The goal is a volume per atom of 17.47 Å³, within 0.03 Å³, for Nb (bcc), and the setting we vary is the biaxial strain in the plane normal to [001]. All runs use PBEsol in the unnamed plane-wave code. The calculations can only be carried out at -3, -2.5, -2, -1.5, -1, -0.5, 0, +1, +1.5, +2 and +2.5 %, so the answer has to come from among these settings.

At -2.5 %, the first calculation yields 17.11 Å³.
Our current value is too low. Physics points the way here: stretching a crystal usually gives it more volume. Following that, we moved to -1.5 % and obtained 17.28 Å³.
The linear estimate from the last two runs is about -0.38 %. The closest setting we can use is -0.5 %, which yields 17.45 Å³.
This lies within the tolerance of the target, so the search ends here, after three runs.